# Identifying a crystal with a given maximum zone-centre phonon frequency without LO shift among crystals of the CsCl type

Using SevenNet-l3i5 in SevenNet, we calculate the maximum zone-centre phonon frequency without LO shift of 10 crystals of the CsCl type one by one until a value of 159.5 cm⁻¹, within 6.0 cm⁻¹, is found.

Earlier calculations provide the volume per atom for every candidate. These values are collected below.

| candidate | volume per atom (Å³) |
|---|---|
| NbCu | 15.30 |
| AlCo | 11.63 |
| TaMo | 16.92 |
| AgW | 17.00 |
| AlFe | 11.83 |
| AlRh | 13.58 |
| NbW | 17.07 |
| AlIr | 13.73 |
| AlPt | 14.76 |
| LuAu | 22.06 |

The choice of the next candidate follows a tendency seen in earlier results for crystals of the CsCl type, where a larger volume per atom mostly goes with a lower maximum zone-centre phonon frequency without LO shift.

1. Starting with AlCo, we obtain a maximum zone-centre phonon frequency without LO shift of 298.5 cm⁻¹.
2. Because this is too high, the search moves to AgW, a crystal with a larger volume per atom of 17.00 Å³. Its result is 154.1 cm⁻¹.

With this result, the crystal sought has been found, after two runs in total.